**Minimum direct gap of KNbO3 (P4mm) as a function of biaxial strain in the (001) plane**

The task is to find the biaxial strain in the (001) plane at which KNbO3 (P4mm) has a minimum direct gap of 2.597 eV, within 0.007 eV. The runs use RPBE in PySCF 2.15.1. A relaxation with PBE preceded these calculations. Runs can be made only at -2.4, -1.6, -0.8 and 0 %. Settings in between cannot be run.

The first run is at 0 %. It gives 2.458 eV. The first run used a setting at one end of the range. Its result was too low. Only settings on one side remain. The next run uses -1.6 % and gives 2.568 eV.

Not far enough yet. Continuing in the same direction, the run at -2.4 % gives 2.596 eV. This lies within the tolerance. The search ends.